The task is to find the pressure giving Mg4Ga2O7 (P6_3/mmc) a lattice parameter a of 3.1825 Å, to within 0.0050 Å. Runs are done with PBEsol in VASP 6.6.1. At present, runs can be done only at 0, 4, 8 and 16 GPa.

At 0 GPa, the first run gives 3.2311 Å. The value so far is too high. Since pressure usually shortens the lattice parameters, the next run used 4 GPa, which gave 3.2048 Å.

The last two runs, joined by a straight line, point to about 7.4 GPa. The nearest setting available is 8 GPa, which gives 3.1813 Å. The target, 3.1825 Å, is met within tolerance. Search complete.

The runs described above are collected below in the order they were carried out.

| pressure (GPa) | a (Å) |
|---|---|
| 0 | 3.2311 |
| 4 | 3.2048 |
| 8 | 3.1813 |